I look among 11 elemental crystals for one with an elastic constant C11 of 450.4 GPa within 40.0 GPa, calculating each candidate in turn with GFN1-xTB in tblite. The table gives the volume per atom of each candidate, taken from earlier calculations.

| candidate | volume per atom (Å³) |
|---|---|
| Sn (diamond) | 34.433 |
| Rh (hcp) | 14.379 |
| Ru (hcp) | 14.055 |
| Ag (bcc) | 19.063 |
| C (I4/mmm) | 5.858 |
| C (R-3m) | 8.606 |
| Pd (P6_3/mmc) | 15.881 |
| Pd (hcp) | 15.871 |
| Ti (hcp) | 18.298 |
| C (diamond) | 5.566 |
| W (bcc) | 17.090 |

Earlier results for elemental crystals show that those with a larger volume per atom mostly have a lower elastic constant C11. I used this to choose among the candidates.

For C (R-3m), the first candidate, I get 1169.0 GPa. The result is too high. I move to a larger volume per atom and try Ag (19.063 Å³), which gives 98.1 GPa. The last two results, joined by a straight line, suggest a volume per atom of about 15.623 Å³. I take Pd (hcp) (15.871 Å³) as the nearest candidate left and get 160.6 GPa. The result is too low. I move to a smaller volume per atom and try Ru (14.055 Å³), which gives 412.1 GPa. With this result, the search is complete. This is the crystal I was after.